**Selecting from films that contain aluminium by electron affinity**

This section searches 14 films that contain aluminium for one with an electron affinity of 3.750 eV, within 0.080 eV, calculating one candidate at a time with PBEsol in VASP 6.6.1. The crystal structures were relaxed with PBE before these calculations.

Listed below is the band gap for each candidate, as found in earlier calculations.

```
candidate             crystal structure                     film  band gap (eV)
Al3AsN2(100)                       Imm2                    8.2 Å           1.44
YAlN2(11-20)                        R3m                    5.1 Å           0.96
ScAlN2(110)                      P4/mmm                    6.5 Å           1.20
AlP(110)                    zinc blende                   11.7 Å           1.19
AlInP2(11-20)                       R3m                    4.0 Å           2.02
AlAs(110)                   zinc blende                   10.1 Å           0.75
AlGa2As3(11-20)                    P3m1                    8.1 Å           1.05
InAlN2(11-20)                      P3m1                   10.0 Å           0.95
AlInSbAs(11-20)                     R3m                    6.5 Å           0.21
Al2Ga3P5(11-20)                     R3m                    3.9 Å           1.98
Al2InN3(11-20)                        –  10 Å, In at the surface           1.10
AlGa2In3As3P3(10-10)               P31m                    6.2 Å           0.87
Al2GaIn2P5(11-20)                   R3m                    8.0 Å           1.35
AlGaSe3(010)                         Cc                   10.3 Å           1.66
```

Guiding the choice is a trend seen in earlier results for films that contain aluminium: a larger band gap mostly goes with a smaller electron affinity.

The first candidate is AlGaSe3(010), with an electron affinity of 4.333 eV. This is too high, so a crystal with a larger band gap comes next: AlInP2(11-20), whose band gap is 2.02 eV. It gives 3.748 eV. The target of 3.750 eV is met within the tolerance by this crystal, and no further candidates are needed.